To find a minimum optical phonon frequency of 50.3 cm⁻¹ within 3.0 cm⁻¹ among 12 crystals of space group P6_3/mmc, candidates are calculated one at a time with r2SCAN+rVV10 in VASP 6.6.1. The mean nearest-neighbour distance of each candidate, known from earlier calculations, is listed below.

| candidate | mean nearest-neighbour distance (Å) |
|---|---|
| VSe2 | 2.4943 |
| RbMgBO3 | 1.7432 |
| TiS2 | 2.4395 |
| WS2 | 2.4049 |
| KMgBO3 | 1.7169 |
| GeC | 1.8558 |
| MoSe2 | 2.5305 |
| MoTe2 | 2.7241 |
| SiC | 1.7772 |
| MoS2 | 2.4034 |
| InSe | 2.6466 |
| VTe2 | 2.7127 |

Previous results for crystals of space group P6_3/mmc link a larger mean nearest-neighbour distance mostly to a lower minimum optical phonon frequency, and the choice is based on this.

The search begins with MoSe2, with a minimum optical phonon frequency of 25.0 cm⁻¹. Too low. The next candidate has a smaller mean nearest-neighbour distance: MoS2, at 2.4034 Å, gives 32.0 cm⁻¹. Since the result is too low, we turn to a smaller mean nearest-neighbour distance and take GeC (1.8558 Å). It gives 51.8 cm⁻¹. After three runs, GeC meets the target with 51.8 cm⁻¹.